At what pressure does the density of ZnSnO2 (P2_1/m) reach 7.388 g/cm³, to within 0.060 g/cm³? This question is addressed here by calculations with LDA in CP2K 2026.2. The set of settings at which calculations were possible is limited to 0, 5, 10 and 15 GPa.

Calculated at 0 GPa, the value is 6.242 g/cm³.

Given that the present result is too low, and given that pressure raises the density, the appropriate next setting is 10 GPa. It gives 7.076 g/cm³.

The last two results, joined by a straight line, indicate a setting of about 13.7 GPa. The next run uses the closest available value, 15 GPa, and gives 7.374 g/cm³.

With this result inside the tolerance, the search is complete after three runs.